### Reaching a wanted mean nearest-neighbour distance in ZrN (rock salt) by adjusting the pressure

We now ask at which pressure the mean nearest-neighbour distance of ZrN (rock salt) reaches 2.298 Å, to within 0.001 Å, and we answer this with calculations using PBE in VASP 6.6.1. Here the choice is limited: a run can be performed at 0, 2.5, 5 and 7.5 GPa, and at no other setting.

Our first run is made at 2.5 GPa and returns 2.291 Å. To correct a value that is too low, we use the fact that pressure usually brings the atoms closer together. It points to 0 GPa as the next setting, for which we find 2.298 Å. This meets the target of 2.298 Å within the tolerance, which brings the search to an end.